The question here is which of 11 films that contain aluminium has an electron affinity of 4.28 eV, to within 0.05 eV. I calculated the electron affinity of the candidates one after another with PBEsol, using VASP. From earlier calculations, I compiled the band gap of all candidates, as listed below.

```
candidate          crystal structure    film  band gap (eV)
Al2In3SbP4(010)                   Cm   4.1 Å            1.6
AlTlSeS(11-20)                   R3m   3.7 Å            1.7
AlIn4Sb5(11-20)                  R3m   4.6 Å            1.1
AlIn2AsP2(010)                    Cm  10.3 Å            1.0
AlInAg2Se4(100)                  I-4  15.0 Å            0.4
Al2InP3(11-20)                  P3m1   5.9 Å            0.5
AlPO4(100)                       I-4   5.1 Å            5.7
AlAgS2(11-20)                   P3m1  15.7 Å            1.5
Al3AsPN(010)                    Imm2   7.4 Å            0.7
Al2Ga2InP5(11-20)                R3m   5.9 Å            0.4
Al3In2As5(100)                  Imm2   8.3 Å            1.1
```

Within films that contain aluminium, earlier calculations show that the electron affinity mostly moves against the band gap, such that a larger band gap means a smaller electron affinity. The search followed this trend. I began with Al2InP3(11-20) and found an electron affinity of 5.02 eV. That is too high. Moving to a larger band gap, I calculated AlTlSeS(11-20), whose band gap is 1.7 eV, and found 4.09 eV. A linear estimate from the last two results places the target near a band gap of 1.5 eV. The nearest remaining candidate is AlAgS2(11-20), with 1.5 eV, which gave 4.25 eV. With this result inside the tolerance, I identified this crystal as the one sought.